The aim of this numerical experiment is to find, among 13 crystals of space group Pm-3m that contain nitrogen, one whose longitudinal speed of sound is 9.6 km/s within 0.1 km/s. The longitudinal speed of sound is calculated with PET-OMat-S in UPET, one candidate at a time.

For every candidate the mean atomic mass is known in advance, and it is given in the table below.

| candidate | mean atomic mass (u) |
|---|---|
| Ho3YN4 | 79.97 |
| Ni3AgN | 59.59 |
| ZnMo3N | 73.45 |
| GaCd3N | 84.19 |
| ZnIr3N | 131.21 |
| Fe4N | 47.48 |
| Al3RhN | 39.57 |
| Ti3TlN | 72.40 |
| Cr3CuN | 46.71 |
| Sc3TiN4 | 29.85 |
| Ca3GeN | 41.37 |
| CdNi3N | 60.50 |
| Co3PbN | 79.60 |

Among crystals of space group Pm-3m that contain nitrogen, a higher mean atomic mass has in earlier results mostly gone together with a lower longitudinal speed of sound. The search uses this to decide which candidate to try.

For Ni3AgN, with which the search opens, the result is 5.5 km/s. The result is below the target, so we continue with Sc3TiN4, a candidate with a lower mean atomic mass (29.85 u), and obtain 9.7 km/s. This lies within the tolerance around the target of 9.6 km/s, so this crystal is the one sought, found after two runs.